I search 12 films with (100) faces for an ionisation energy of 4.7 eV, allowing 0.1 eV. One candidate at a time, I compute the ionisation energy with PBE in VASP 6.6.1. All structures were first relaxed with r2SCAN, and I used them as they were. Earlier calculations give the band gap of each candidate, as listed below.

```
candidate,crystal structure,film,band gap (eV)
SnPb2Se3(100),Immm,4.3 Å,1.4
Sc2GaN3(100),Cmc2_1,16.1 Å,1.0
SiGe2(100),C2/m,"11.9 Å, H-capped",1.0
Sr2TaGaO6(100),I4/m,11.1 Å,3.3
Si5Ge(100),Imm2,"3.9 Å, H-capped",2.1
BaClF(100),P4/nmm,10.9 Å,4.9
MgHg2Te3(100),I-4m2,9.2 Å,1.0
GeO2(100),Pbcn,8.6 Å,1.9
Si2Ge3Sn(100),I-4m2,"4.1 Å, H-capped",1.4
AlIn2As3(100),I-4m2,4.2 Å,1.6
KH2N(100),P4_2/ncm,12.4 Å,2.0
SiGe5(100),I-4m2,"8.0 Å, H-capped",1.2
```

In earlier results for films with (100) faces, the ionisation energy is mostly higher when the band gap is larger. This tells me which candidate to try. I begin with Si5Ge(100) and get an ionisation energy of 5.1 eV. The result is above the target. Next I try GeO2(100), whose band gap is smaller (1.9 eV), and obtain 8.4 eV. The result for GeO2(100) moved away from the target, against the rule of thumb. So the band gap is not all that counts, and I continue the search. To bring the value down I need a smaller band gap, so I calculate SiGe2(100) (1.0 eV) and find 4.3 eV. I draw a straight line through the last two results. It meets the target at a band gap near 1.1 eV, so I take SiGe5(100), with 1.2 eV, and get 4.4 eV. The result is below the target. Next I try SnPb2Se3(100), whose band gap is larger (1.4 eV), and obtain 4.7 eV. With this I have found the crystal for the target of 4.7 eV after five runs.